## Matching a target formation energy among crystals that contain zinc

To identify which of 11 crystals that contain zinc has a formation energy of −0.6065 eV/atom within 0.0500 eV/atom, we calculate the candidates one at a time with PBEsol in the unnamed plane-wave code. Earlier calculations provide the volume per atom for every candidate, as the following table shows.

```
candidate	volume per atom (Å³)
ZnCdCu2O4 (P4/mmm)	10.4
Sr2MgZnF8 (P4/mmm)	13.0
Mg2Zn2CdSe5 (Imm2)	24.9
Zn3CdTe4 (P-43m)	29.4
Sr3Zn4Sb4 (Immm)	25.5
Zn2SeS (P2)	18.7
Sc4Zn2CuIr (R-3m)	17.1
Zn4TeSe2S (I-42m)	22.8
MgZn2CdO4 (Pm)	12.8
MgZnCd2Te4 (Pm)	32.3
Zn2AsH (P4/mmm)	13.9
```

The choice follows a trend from earlier results for crystals that contain zinc: those with a larger volume per atom mostly show a higher formation energy.

1. The search begins with MgZn2CdO4, which yields −1.6316 eV/atom.
2. Since the result is too low, the next candidate has a larger volume per atom. For Zn4TeSe2S (22.8 Å³), we obtain −0.6243 eV/atom.

With this result, the search finds the crystal that matches the target of −0.6065 eV/atom.